### Picking a candidate from crystals of two elements by density

Among 12 crystals of two elements, we want one whose density is 6.23 g/cm³, within 0.50 g/cm³. The density is calculated for each candidate in turn, with PET-OMat-S in UPET.

For reference, the known values of mean atomic mass are:

| candidate | mean atomic mass (u) |
|---|---|
| BaCa4 (I4/m) | 59.5 |
| VCo (CsCl type) | 54.9 |
| Co2Cu3 (Immm) | 61.7 |
| WC (wurtzite) | 97.9 |
| CuAu4 (C2/m) | 170.3 |
| IrRu (P4/mmm) | 146.6 |
| ZrN (WC type) | 52.6 |
| Ge3Pb (C2/m) | 106.3 |
| ScFe2 (P6_3/mmc) | 52.2 |
| V3Mo5 (Im-3m) | 79.1 |
| FeAs (Pnma) | 65.4 |
| LaH2 (fluorite) | 47.0 |

Within crystals of two elements, the density is mostly higher when the mean atomic mass is higher, based on earlier results. We lean on that here. Starting with VCo, we get a density of 7.49 g/cm³. That is too high, so we move to a crystal with a lower mean atomic mass: LaH2, at 47.0 u. It gives 5.18 g/cm³. From the last two runs, a linear estimate suggests a mean atomic mass near 50.6 u. ScFe2 is closest among the rest at 52.2 u, and it comes out at 6.17 g/cm³. The search is done, since this crystal is the match. Total: three runs.